Calculations with PET-OMat-S (UPET 0.3.1) were used to establish which biaxial strain in the (100) plane brings the density of TiO2 (rutile) to 4.108 g/cm³, with a tolerance of 0.005 g/cm³. Runs are restricted to -1.5, -0.75, 0, +0.75 and +1.5 %.

A value of 4.131 g/cm³ is obtained in the first run, at 0 %. Because stretching a crystal usually lowers its density, a result that is too high points to +1.5 % as the next setting. That run gives 4.083 g/cm³. A linear estimate from the last two points puts the target near +0.72 %, so the next run is at +0.75 %, the closest available setting. It yields 4.107 g/cm³. Since this is within the tolerance, no further runs are needed, and the search is complete after three runs.